You wanted to know what strain along [001] under uniaxial stress brings the uniaxial stress of Al3Cu4 (I4/mmm) to -0.45 GPa, give or take 0.06 GPa. I ran SevenNet-0 calculations in SevenNet to find out. Bear in mind that the only settings available for runs are -1, -0.5, +0.5 and +1 %.

Starting at +0.5 %, I obtained 0.21 GPa. Because more stretching needs more tensile stress, a value that is too high tells you which side of the range to search. I therefore went to -1 % and got -0.62 GPa. A linear estimate from the last two points puts the target at roughly -0.69 %, so the next run was at -0.5 %, the closest available setting, giving -0.30 GPa. None of the available settings gets within the tolerance. The target of -0.45 GPa sits between the results for -1 % and -0.5 %, adjacent settings, and the better of them is -0.5 % with -0.30 GPa. A linear interpolation suggests the target would be reached at about -0.73 %.